This search looked for a crystal among 9 crystals that contain niobium with a formation energy of −0.66 eV/atom, within 0.03 eV/atom. The formation energy was computed one candidate at a time, with LDA in SIESTA 5.4.2. The following table gives the mean nearest-neighbour distance of the candidates, which had been calculated earlier.

```
candidate,structure,mean nearest-neighbour distance (Å)
Ta2Nb2VMoN6,P-6,2.040
NbCu,R-3m,2.695
HfNbAlC,P-3m1,2.360
NbAl5,P-3m1,2.782
NbPI,P3m1,2.596
NbBi2SbBr2,P-6m2,2.995
Nb2W3Mo3,R-3m,2.730
TaNbC2,Pmm2,2.237
ZrNbC,R3m,2.198
```

For crystals that contain niobium, earlier results had shown that a larger mean nearest-neighbour distance mostly went with a higher formation energy. The next candidate was chosen with this in mind. The search began with NbPI. Its formation energy came out as −0.51 eV/atom. The value was too high. The next candidate therefore had a smaller mean nearest-neighbour distance: HfNbAlC, with 2.360 Å, which gave −0.68 eV/atom. This identified the crystal that had been sought, so no more candidates were checked.